**Dependence of the uniaxial stress of Si4GeC3 (Amm2) on strain along [001] under uniaxial stress**

The strain along [001] under uniaxial stress at which the uniaxial stress of Si4GeC3 (Amm2) reaches -4.7 GPa, within 0.5 GPa, is determined from r2SCAN calculations performed with the unnamed plane-wave code. No settings other than -2, -1, +1 and +2 % were available for the calculations.

At +2 %, a value of 4.9 GPa is obtained. The value obtained so far was too high. Since more stretching needs more tensile stress, the search was moved to +1 %, where 2.4 GPa was obtained. A straight line through the last two runs reaches the target at about -1.8 %. The nearest available setting, -2 %, gives -4.9 GPa. The result falls within the tolerance, and the search was terminated at this point.